Among 10 crystals that contain indium, we look for one with an effective electron mass of 0.19 mₑ, to within 0.01 mₑ. Calculations use LAK in VASP 6.6.1, one candidate per run. The crystal structures had been relaxed with PBEsol before these calculations. Earlier calculations give the following values of minimum direct gap for the candidates:

| candidate | minimum direct gap (eV) |
|---|---|
| Ga3In4AsP6 (R3m) | 1.067 |
| Sc2AlIn2N5 (R3m) | 2.282 |
| NaInO2 (R-3m) | 2.960 |
| ScGa2InO6 (P-3m1) | 3.226 |
| Y3Sc2In3O12 (R3) | 3.992 |
| ScAl2InN4 (P-42m) | 3.437 |
| AlGa6InN8 (Cm) | 2.305 |
| Ga2InBiO6 (P-3m1) | 2.474 |
| In4As3P (R3m) | 0.784 |
| YAlIn2N4 (Pm) | 1.705 |

Among crystals that contain indium, a larger minimum direct gap has mostly gone with a larger effective electron mass in earlier results, and this guides which candidate we try.

We start with Ga3In4AsP6. Its effective electron mass comes out as 0.14 mₑ.

Because the result is too low, Sc2AlIn2N5 is calculated next. Its minimum direct gap of 2.282 eV is larger, and it yields 0.51 mₑ.

That result is too high, so a crystal with a smaller minimum direct gap comes next: YAlIn2N4, whose minimum direct gap is 1.705 eV. It gives 0.19 mₑ.

That matches the target within the tolerance. This crystal is the one we were looking for.